Screen of crystals that contain arsenic by Fermi velocity

Using PBE in SIESTA 5.4.2, the Fermi velocity is calculated candidate by candidate until one of the 16 crystals that contain arsenic comes within 0.2 ×10⁵ m/s of 3.3 ×10⁵ m/s.

Listed below is the mean nearest-neighbour distance of the candidates, as found in earlier calculations.

```
candidate              mean nearest-neighbour distance (Å)
AlGaAsN (P-6m2)                                      2.308
WAs (I4_1md)                                         2.585
GaInAs2 (R-3m)                                       2.773
Hg2AsF (P-6m2)                                       2.637
NiAs2 (fluorite)                                     2.553
LiPd2As (Heusler)                                    2.673
GaAs (rock salt)                                     2.714
CdAs (wurtzite)                                      2.632
ZnGeAsP (R3m)                                        2.433
Li3As (Cu3Au type)                                   2.814
TiAs (NiAs type)                                     2.623
Cu3As (Cu3Au type)                                   2.663
PdSiAs (half-Heusler)                                2.622
CdAs (NiAs type)                                     2.879
NiAs (NiAs type)                                     2.466
NiAgAsCl (R3m)                                       2.453
```

Guided by earlier results for crystals that contain arsenic, the search assumes that a larger mean nearest-neighbour distance mostly means a higher Fermi velocity.

The search begins with NiAs, which gives 5.5 ×10⁵ m/s.

Too high. The search turns to AlGaAsN, whose mean nearest-neighbour distance of 2.308 Å is smaller, and finds 3.3 ×10⁵ m/s.

With this result, the search has found its crystal.